Searching crystals of space group P-3m1 that contain oxygen for a given minimum direct gap

This entry searches 11 crystals of space group P-3m1 that contain oxygen for a minimum direct gap of 2.15 eV within 0.06 eV, calculating one candidate at a time by PBE in SIESTA 5.4.2. Before these calculations I relaxed the crystal structures with a different method, r2SCAN. I list the candidates with their mean atomic mass, which is known in advance.

\begin{tabular}{lr}
\hline
candidate & mean atomic mass (u) \\
\hline
Zr3SnPb2O9 & 63.4 \\
LaAl2BiO6 & 49.8 \\
La2YAl3O9 & 39.4 \\
Ti3SnPb2O9 & 54.7 \\
ScAl2BiO6 & 40.4 \\
Mg2GeO4 & 26.5 \\
YAl2BiO6 & 44.8 \\
La2LuAl3O9 & 45.2 \\
Hf3SnPb2O9 & 80.8 \\
La2ScAl3O9 & 36.5 \\
La2Al3BiO9 & 47.4 \\
\hline
\end{tabular}

Among crystals of space group P-3m1 that contain oxygen, a higher mean atomic mass has mostly gone with a smaller minimum direct gap in earlier results. I let this guide which candidate to try.

The first candidate is La2LuAl3O9, and its minimum direct gap comes out as 3.62 eV. Too high. I therefore pick Zr3SnPb2O9, whose mean atomic mass is higher at 63.4 u, and obtain 2.25 eV. Since the result lies above the target, I choose a candidate with a higher mean atomic mass. It is Hf3SnPb2O9 (80.8 u), and the result is 2.19 eV. This crystal fits 2.15 eV, and it ends the search after three runs.